To find the shear strain between [1-100] and [11-20] that brings the band gap of BeCd3SeS3 (R3m) to 1.942 eV within 0.005 eV, runs with r2SCAN in VASP 6.6.1 are made at several settings. Runs could be performed at 0, +1.5, +3 and +4.5 % and at no other settings.

At 0 %, the first run yields 1.970 eV.

With the first run placed at the extreme end of the range and its result too high, the search could only move in one direction. +1.5 % was therefore tried next, giving 1.942 eV. The result falls within the tolerance, which concluded the search.